# Target density of states near the Fermi level search across crystals of space group P4/mmm that contain iridium

This search covers 15 crystals of space group P4/mmm that contain iridium. The aim is a density of states near the Fermi level of 1.359 states/eV per atom, within 0.050 states/eV per atom, calculated with PBE in Quantum ESPRESSO, one crystal after another. For guidance we list the known mean atomic mass of each candidate:

```
candidate,mean atomic mass (u)
Pt3Ir,194.37
FePdIr6,164.45
CaIrSO2,59.27
FeNiIr2,124.74
Al2CuIr,77.43
Al4PdIr,67.76
IrRuSi2,87.36
Al2CoIr,76.28
CuHg2Ir,164.24
MnIr,123.58
TaCo2Ir,122.76
TiIrSi2,74.06
Co2NiIr,92.19
NbIr,142.56
Co2AgIr,104.49
```

Earlier results for crystals of space group P4/mmm that contain iridium show that those with a higher mean atomic mass mostly have a higher density of states near the Fermi level. This guides the choice of candidates.

1. We begin the search at MnIr, which yields 1.012 states/eV per atom.
2. Below target, so a higher mean atomic mass is next: CuHg2Ir (164.24 u) gives 0.424 states/eV per atom.
3. The value for CuHg2Ir drifts away from the target. The mean atomic mass guides the search only in part, and we proceed. Since the value is too low, we try Pt3Ir, which has a higher mean atomic mass (194.37 u). Result: 1.702 states/eV per atom.
4. The result lies above the target. Next is FePdIr6, whose mean atomic mass is lower (164.45 u), and it yields 1.331 states/eV per atom.

That matches 1.359 states/eV per atom, and the search ends with this crystal after four runs.